**Search over share of W replaced by Mo for a given lattice parameter c of TaW3Se8 (Pmm2)**

For TaW3Se8 (Pmm2), the lattice parameter c depends on the share of W replaced by Mo. Runs with r2SCAN+D3(BJ) in VASP find the share of W replaced by Mo that gives 5.7950 Å, within 0.0005 Å. Calculations can be done at 0, 33.3, 66.7 and 100 % and at no other setting.

First run at 100 %. Result: 5.7964 Å.

Run 1 was at an end of the available range. The value was too high. The search continues on the one remaining side. Setting 33.3 % gives 5.7893 Å.

Since the target lies between the results at 33.3 % and 100 %, the next run is at 66.7 %. It gives 5.7951 Å.

This is close enough. The search stops.